To find the strain along [001] under uniaxial stress that brings the volume per atom of Ti2Si3Ge (C222) to 14.96 Å³ (within 0.02 Å³), a series of PBE calculations was run in VASP 6.6.1. Only the following settings can be checked: -1.2, 0, +1.2 and +2.4 %.

A first calculation at +1.2 % returns 14.81 Å³. The value so far is too low. Since stretching a crystal usually gives it more volume, the next run moves to +2.4 %, which gives 14.96 Å³. This lies within tolerance of the target of 14.96 Å³, and the search ends after two runs.